Calculations with PET-OMat-S in UPET determine at which strain along [001] under uniaxial stress the uniaxial stress of Fe3P (I-4) reaches 0.9 GPa, to within 0.2 GPa. Calculations are available only at -1, -0.5, +0.5 and +1 %.

A first calculation at -1 % returns -2.0 GPa. The value so far is too low. Since more stretching needs more tensile stress, the next run uses +0.5 %, which gives 1.0 GPa. The value falls within the tolerance, and no further runs are needed.